Calculations with PBE0 in Quantum ESPRESSO 7.5 were used to find at which pressure the band gap of B6PN5 (P-6m2) came to 0.88 eV, within 0.01 eV. The crystal structures had been relaxed beforehand with r2SCAN+D3(BJ). Only the settings 0, 2, 4 and 8 GPa were open to calculation.

The run at 0 GPa came first and gave 0.95 eV. At the outermost setting, the first run had returned a value above the target. The search continued on the one remaining side with 2 GPa, which gave 0.91 eV. A straight line through the last two runs reached the target at about 3.5 GPa. The nearest available setting, 4 GPa, gave 0.87 eV. With this value inside the tolerance, the search was complete after three runs.